We search 12 crystals of space group I-4 for a minimum direct gap of 0.616 eV within 0.100 eV, computing one candidate at a time with r2SCAN in VASP.

We start from known values. The next table gives the volume per atom of each candidate from earlier work.

```
candidate   volume per atom (Å³)
ScZn2PN4                  11.348
MgCu2GeTe4                28.448
Ga2CdTe4                  32.810
Si9Ge                     20.345
YAlIn2N4                  14.709
Zn2GaPN4                  10.609
Ga4SbAs5                  24.892
AlGaAg2Te4                30.668
InCu2BSe4                 20.600
HfZnCu2S4                 19.702
InCu2BTe4                 25.883
InCu2BS4                  17.458
```

Earlier results for crystals of space group I-4 show that a larger volume per atom mostly goes with a smaller minimum direct gap. We use this to choose the next candidate.

1. The first candidate is YAlIn2N4, and its minimum direct gap comes out as 1.966 eV.
2. Too high, so you choose Ga4SbAs5, whose volume per atom is larger at 24.892 Å³. The calculation gives 0.683 eV.

That matches the target of 0.616 eV, and the search ends after two runs.